Tuning the density of AlGa3SbP3 (Pmm2) by share of Ga replaced by In

The aim of this search is to find the share of Ga replaced by In at which the density of AlGa3SbP3 (Pmm2) reaches 4.437 g/cm³, within 0.020 g/cm³. Each setting is checked by a calculation with PET-OMat-S in UPET. The available settings are 0, 16.7, 66.7, 83.3 and 100 %, and runs at any other setting are not possible.

Starting at 0 %, the workflow obtains 4.080 g/cm³. With the starting setting at the edge of what is available and its result below the target, the search can only proceed in one direction. It moves to 16.7 %, where the calculation returns 4.164 g/cm³. Drawing a straight line through the two most recent results puts the target near 71 %, so the next run uses the closest available setting, 66.7 %, and obtains 4.380 g/cm³. From the last two points, a linear estimate places the target at roughly 80 %. The run at 83.3 %, the closest setting on offer, returns 4.444 g/cm³. This result lies within the tolerance around the target of 4.437 g/cm³, so the search stops here after four runs.

All of these runs are collected in the following table, in the sequence in which they were carried out.

```
share replaced (%),density (g/cm³)
0,4.080
16.7,4.164
66.7,4.380
83.3,4.444
```